Which pressure gives Sr2TiSnO6 (P4/mmm) a density of 5.80 g/cm³, to within 0.01 g/cm³? Calculations with rigid-ion Morse in LAMMPS are used to find out. Consider only 0, 2, 4 and 8 GPa, since runs at any other setting are not possible here.

Start with 4 GPa. The result is 5.82 g/cm³.

With the value too high, the next setting is chosen on the side indicated by the fact that pressure raises the density. This is 2 GPa, and the result is 5.76 g/cm³. The settings 2 GPa and 4 GPa are neighbours, and the target 5.80 g/cm³ lies between their results, but neither result is within the tolerance. The closer of the two is 4 GPa, with 5.82 g/cm³. Linear interpolation between the two results reaches the target at about 3.3 GPa.